Runs with PBEsol in GPAW 26.7.0 are made on 12 films that contain iron, one candidate at a time, to find one with a surface energy of 3.26 J/m² to within 0.08 J/m².

The table below gives the mean nearest-neighbour distance of every candidate, taken from earlier calculations.

<table>
<tr><th>candidate</th><th>crystal structure</th><th>film</th><th>mean nearest-neighbour distance (Å)</th></tr>
<tr><td>CaMnFeAs2(100)</td><td>I-4m2</td><td>3.8 Å</td><td>2.4488</td></tr>
<tr><td>Fe3Ge(0001)</td><td>P6_3/mmc</td><td>6.2 Å</td><td>2.4852</td></tr>
<tr><td>Fe3W(111)</td><td>Cu3Au type</td><td>6.2 Å</td><td>2.4966</td></tr>
<tr><td>MnFeGe2(100)</td><td>P2_1</td><td>13.9 Å</td><td>2.3811</td></tr>
<tr><td>GaFe3(111)</td><td>Cu3Au type</td><td>8.3 Å</td><td>2.4949</td></tr>
<tr><td>AlFe2B2(100)</td><td>Cmmm</td><td>7.2 Å</td><td>1.9813</td></tr>
<tr><td>Fe2MoB4(001)</td><td>Immm</td><td>12.5 Å</td><td>1.9379</td></tr>
<tr><td>Fe3Co(100)</td><td>Pmma</td><td>7.9 Å</td><td>2.4060</td></tr>
<tr><td>GaFe2Co3(110)</td><td>P4/mmm</td><td>8.0 Å</td><td>2.3834</td></tr>
<tr><td>CrFeTe2(10-10)</td><td>P-3m1</td><td>13.9 Å</td><td>2.5757</td></tr>
<tr><td>FeNiB2(010)</td><td>P2_1/m</td><td>7.5 Å</td><td>1.9239</td></tr>
<tr><td>FeGe2(101)</td><td>I4/mcm</td><td>7.5 Å</td><td>2.4244</td></tr>
</table>

Among films that contain iron, a larger mean nearest-neighbour distance has mostly gone with a lower surface energy in earlier results. The search uses this as a guide. The calculation for GaFe3(111), the first candidate, gives 2.18 J/m². Below target, hence a candidate with a smaller mean nearest-neighbour distance: MnFeGe2(100), with 2.3811 Å, giving 1.67 J/m². MnFeGe2(100) does not follow the rule of thumb: its result is further from the target. Mean nearest-neighbour distance alone is not enough to guide the choice, and we go on. Since that is too low, Fe2MoB4(001) is run next for its smaller mean nearest-neighbour distance (1.9379 Å). It gives 2.74 J/m². Too low. Moving to a smaller mean nearest-neighbour distance, we try FeNiB2(010) (1.9239 Å), which gives 3.25 J/m². This is the crystal we were looking for, so the search stops here.